Adjusting the biaxial strain in the (010) plane to set the density of TiGeO4 (Cmmm)

The search concerned TiGeO4 (Cmmm): at which biaxial strain in the (010) plane would its density be 5.204 g/cm³, within 0.007 g/cm³? It was carried out with PET-OMAD-S in UPET 0.3.1. Only the settings -0.5, 0, +0.5 and +1 % were open to calculation.

A first run was made at +0.5 %. It gave 5.118 g/cm³. So far the result had been too low. It is known that stretching a crystal usually lowers its density. The search therefore moved to -0.5 %, and this gave 5.208 g/cm³. This result met the target of 5.204 g/cm³ within the tolerance, which ended the search after two runs. An interpolation between the runs placed a value of exactly 5.204 g/cm³ at about -0.456 %.